This search runs through 10 crystals that contain aluminium one at a time, calculating the effective electron mass with PBEsol in VASP, until one gives 0.600 mₑ within 0.020 mₑ. From earlier calculations, the minimum direct gap is known for each candidate. The values are:

```
candidate  structure  minimum direct gap (eV)
AlAsO4           I-4                     4.38
GaAl3As4        P3m1                     1.05
Al8As5P3         R3m                     1.99
Al3GaP4        P-43m                     1.49
Al3GaSb3P         Cm                     0.37
AlIn2AsP2      I-4m2                     0.85
AlB4As4N         R3m                     0.94
Al2CuAgS4        I-4                     1.65
Al2AgAuO4      P-6m2                     1.80
AlB3P2N2          Cm                     0.68
```

Earlier results for crystals that contain aluminium show that those with a larger minimum direct gap mostly have a larger effective electron mass. This guides the choice of candidates.

For Al8As5P3, the first candidate, the effective electron mass is 0.324 mₑ. This is too low, so the next candidate has a larger minimum direct gap: AlAsO4, with 4.38 eV. It gives 0.587 mₑ. With this result inside the tolerance, the crystal is identified and the search is complete after two runs.